At which strain along [100] under uniaxial stress does the band gap of HfO2 (P2_1/c) reach 4.005 eV, within 0.006 eV? Calculations with PBE in VASP 6.6.1 are used to find out. For this, the options are -3, -1.5, 0, +1.5 and +3 %, with nothing outside that list.

First up is 0 %, giving 4.029 eV.
This is too high, and the right direction is not yet known. At +3 %, the second run gives 3.956 eV.
A linear estimate from the last two runs points to about +1.0 %. The closest setting we can use is +1.5 %, and it gives 4.002 eV.
This is close enough to 4.005 eV, and the search ends.